# Searching point defects in crystals that contain bismuth for a given defect formation energy

Which of 12 point defects in crystals that contain bismuth has a defect formation energy of −0.660 eV, within 0.100 eV? The defect formation energy is calculated with PBE in GPAW 26.7.0, one candidate at a time. The table below lists the outward shift of the neighbours of every candidate, taken from earlier calculations.

```
candidate    crystal structure                                                       defect  mean outward shift of neighbours (Å)
AlWBi                     I4mm                           Bi-on-W antisite, cell of 27 atoms                                  0.08
Bi3As5                     R3m           Bi-on-As antisite (next to 3 Bi), cell of 32 atoms                                  0.17
BiFeO3                     R3c                                 Fe vacancy, cell of 29 atoms                                  0.23
GaInBiAs                   R3m                          As-on-Bi antisite, cell of 28 atoms                                 −0.19
Bi2SeO2                 I4/mmm                                 Bi vacancy, cell of 24 atoms                                  0.18
SnBiSbTe4                    –                          Sn vacancy, sheet, cell of 27 atoms                                 −0.10
AlGa3Bi2As2               P3m1                          Ga-on-Al antisite, cell of 32 atoms                                  0.02
AgBiS2                    R-3m                                  S vacancy, cell of 27 atoms                                 −0.20
GeBi2Te4                     –  Te vacancy (next to 3 Bi and 3 Ge), sheet, cell of 27 atoms                                 −0.06
InBi2SbTe6                   –  Te vacancy (next to 2 Bi and 1 In), sheet, cell of 19 atoms                                  0.03
BiSbS3                       –                          Sb vacancy, sheet, cell of 19 atoms                                  0.00
GaBBi2                    P3m1                                 Ga vacancy, cell of 35 atoms                                 −0.35
```

The choice is guided by earlier results for point defects in crystals that contain bismuth, in which a larger outward shift of the neighbours mostly comes with a higher defect formation energy.

The first candidate is the Bi-on-W antisite in AlWBi, with a defect formation energy of 2.446 eV. To bring the value down, we pick a crystal whose outward shift of the neighbours is smaller: the Ga vacancy in GaBBi2, at −0.35 Å. The result is −0.633 eV. Since this result lies within the tolerance, this crystal is the one sought.